This search runs through 13 crystals of four elements one at a time, calculating the density of states near the Fermi level with PBE+SOC in GPAW 26.7.0, until one gives 0.38 states/eV per atom within 0.02 states/eV per atom. The geometries had been relaxed with PBE before the present calculations.

The mean atomic mass of every candidate is already known and is listed below.

\begin{tabular}{lrr}
\hline
candidate & structure & mean atomic mass (u) \\
\hline
LiGa2AgSi2 & P-3m1 & 52 \\
SrZnPdGe2 & I-4m2 & 81 \\
Ti2V2Si3Ge & Pm & 44 \\
Pt6SiGeSn & P-6 & 154 \\
TaWCN & Pmm2 & 98 \\
Pd6SiGeSn & P-6 & 95 \\
CaAlAgAs2 & Pmmm & 65 \\
HfTiTaN3 & P3m1 & 75 \\
LuNi2B2C & I4/mmm & 54 \\
GaInSbP & R3m & 84 \\
TiVMoN3 & P3m1 & 39 \\
LaNi2B2C & I4/mmm & 48 \\
CaAlCuAs2 & Pmmm & 56 \\
\hline
\end{tabular}

Earlier results for crystals of four elements show that those with a higher mean atomic mass mostly have a lower density of states near the Fermi level. This guides the choice of candidates.

The first candidate is Pt6SiGeSn. Its density of states near the Fermi level comes out as 0.21 states/eV per atom. This is too low, so the next candidate has a lower mean atomic mass: TaWCN, with 98 u. It gives 0.10 states/eV per atom. The result for TaWCN runs against the expected trend. The mean atomic mass does not fully determine the outcome. Further candidates follow. Since the value is below the target, the search moves to a lower mean atomic mass. LaNi2B2C, at 48 u, yields 0.39 states/eV per atom. The search ends with this crystal.